At what biaxial strain in the (111) plane does the volume per atom of PbS (rock salt) reach 25.742 Å³, to within 0.050 Å³? We answer this with calculations using WC in SIESTA. We can carry out runs at -2, -1, 0, +1 and +2 % and at no other settings.

We begin at 0 % and obtain 26.010 Å³. So far the value is too high. Physics gives a clear hint here: stretching a crystal usually gives it more volume. Following that hint, we move to −2 % and obtain 25.531 Å³. By a straight-line estimate from the two latest runs, we need about −1.1 %. The closest setting is −1 %, which gives 25.770 Å³. This result lies within the tolerance, which completes the search.